Electron affinity of NaLiCl2 (R-3m) as a function of thickness of a film with (11-20) faces

The thickness of a film with (11-20) faces at which the electron affinity of NaLiCl2 (R-3m) equals 1.897 eV, to within 0.006 eV, is found by calculations in CP2K with PBE+D3(BJ). The geometries come from an earlier relaxation with PBEsol. The set of settings for which results can be obtained is limited to 5.6, 7.5, 9.4 and 11.3 Å.

A first calculation at 11.3 Å returns 1.779 eV. The first run used a setting at one end of the range, and its value was too low. Only settings on one side remain, so the next run uses 7.5 Å. It gives 1.850 eV.

The last step went the right way but not far enough, so the next run is at 5.6 Å, further on. It gives 1.901 eV. The result lies within the tolerance, and the search stops here, after three runs.